I looked for the biaxial strain in the (110) plane at which Cd2TeSe (P-4m2) has a volume per atom of 29.900 Å³, allowing 0.060 Å³ either way, and used Stillinger-Weber in LAMMPS for every run. Runs can be done at -3.6, -2.4, -1.2 and 0 % and at no other setting.

I began with a run at 0 % and got 30.729 Å³. The current value is too high. Stretching a crystal usually gives it more volume, so I chose -2.4 % as the next setting. It gave 29.937 Å³. Since this lies within the tolerance, no further runs were needed. The search took two runs in total.